Which share of Se replaced by S gives InCuSe2 (I-42d) a band gap of 0.28 eV within 0.02 eV? Runs with PBEsol+U in VASP answer this. Geometries come from a relaxation with r2SCAN. Runs are possible only at 0, 50, 75 and 100 %.

First run at 50 % gives 0.22 eV. Too low. One run does not show which way to go, so a second run at 75 %: 0.28 eV. The search is complete after two runs, as this result lies within tolerance.